The aim is to find, among 13 crystals that contain chlorine, a crystal whose band gap is 0.874 eV, to within 0.200 eV. Candidates are calculated one after the other using PBE in SIESTA 5.4.2.

Earlier calculations already give the formation energy for every candidate, as listed here.

| candidate | formation energy (eV/atom) |
|---|---|
| Bi3SbPClO4 (Cm) | -0.894 |
| Na2BrCl (R-3m) | -1.867 |
| Na2CuBr2Cl (P3m1) | -1.357 |
| K2ReCl2F4 (P4/mmm) | -1.793 |
| Y4BrCl3O4 (I4mm) | -3.185 |
| LiH2ClO (Cmcm) | -1.509 |
| Cs2Ba2Br3Cl3 (P-4m2) | -2.397 |
| Cd2PCl (P3m1) | -0.412 |
| Mn2PCl (R-3m) | -0.478 |
| CuAg2Br2Cl (P3m1) | -0.447 |
| Cs4TiGeCl12 (R-3m) | -1.864 |
| LiFeCl4 (Cmmm) | -1.208 |
| Ba2CuI2Cl4 (I4/mmm) | -1.773 |

In earlier results for crystals that contain chlorine, the ones with a higher formation energy mostly had a smaller band gap. This serves as a guide for the search.

1. A first calculation for LiH2ClO yields a band gap of 5.583 eV.
2. To bring the value down, a crystal with a higher formation energy is needed. CuAg2Br2Cl, with a formation energy of -0.447 eV/atom, gives 0.227 eV.
3. The last two results, joined by a straight line, suggest a formation energy of about -0.575 eV/atom. Next is therefore Mn2PCl, at -0.478 eV/atom, the nearest remaining candidate, giving 0.914 eV.

That matches 0.874 eV within the tolerance, so this crystal is the one sought, found after three runs.